Here we ask which of 11 hafnium vacancies comes within 0.60 eV of a defect formation energy of 16.27 eV. Calculations with PBE in Quantum ESPRESSO 7.5 are run for one candidate after another. Earlier calculations provide the outward shift of the neighbours of every candidate, as listed here.

| candidate | crystal structure | defect | mean outward shift of neighbours (Å) |
|---|---|---|---|
| HfNbCN | R3m | Hf vacancy, cell of 27 atoms | 0.07 |
| Zr2HfCN2 | P3m1 | Hf vacancy, cell of 23 atoms | 0.11 |
| Zr4Hf3Sn | Pmm2 | Hf vacancy (site 3 of 3), cell of 31 atoms | −0.01 |
| HfTiCN | R3m | Hf vacancy, cell of 27 atoms | 0.09 |
| HfO2 | P4_2/nmc | Hf vacancy, +1% biaxial strain in the (001) plane, cell of 23 atoms | 0.12 |
| Hf2TiVO8 | P2/m | Hf vacancy, cell of 23 atoms | 0.15 |
| HfTa2NbC3 | R3m | Hf vacancy, cell of 27 atoms | 0.04 |
| HfN | rock salt | Hf vacancy, cell of 31 atoms | 0.06 |
| ZrHf3O8 | Pmm2 | Hf vacancy (site 1 of 2), cell of 23 atoms | 0.18 |
| Zr2HfN3 | I4/mmm | Hf vacancy, cell of 29 atoms | 0.13 |
| ZrHfC2 | R-3m | Hf vacancy, cell of 27 atoms | 0.12 |

Earlier results for hafnium vacancies show that those with a larger outward shift of the neighbours mostly have a higher defect formation energy as well. We use this to guide the choice among the candidates.

The search opens with the Hf vacancy in ZrHfC2, whose calculated defect formation energy is 9.18 eV. We are too low, which points to a crystal with a larger outward shift of the neighbours. With 0.18 Å, the Hf vacancy in ZrHf3O8 fits, and it gives 16.13 eV. With that, this crystal meets the target of 16.27 eV, and no further candidates need checking.